Calculations with r2SCAN in the unnamed plane-wave code are used to answer one question: at which isotropic strain does GaAs (rock salt) reach a shortest interatomic distance of 2.56 Å, within 0.01 Å? The available settings are limited to -3.98, 0, +0.66, +1.16, +2.67 and +5.47 %. Other settings cannot be computed.

Our first run is at 0 %. It yields 2.66 Å. Here the result is too high. Since stretching the lattice lengthens the bonds, we can tell where to look rather than guess. The next run uses -3.98 %, and it yields 2.56 Å. The result lies within the tolerance, so no further runs are needed.